The question here is which pressure brings the lattice parameter a of ZrO (P-62m) to 5.1565 Å, with a tolerance of 0.0080 Å. The runs were done with mBEEF in VASP 6.6.1. Runs are possible only at the following settings: 0, 5, 10, 15 and 20 GPa.

We start at 0 GPa and obtain 5.2802 Å. So far the result is too high, and pressure usually shortens the lattice parameters. That points to 5 GPa as the next setting. It gives 5.2364 Å.

A linear estimate from the last two runs puts the target near 14.1 GPa. We run at 15 GPa, the closest setting available, and get 5.1591 Å. The result lies within the tolerance, and the search is done after three runs.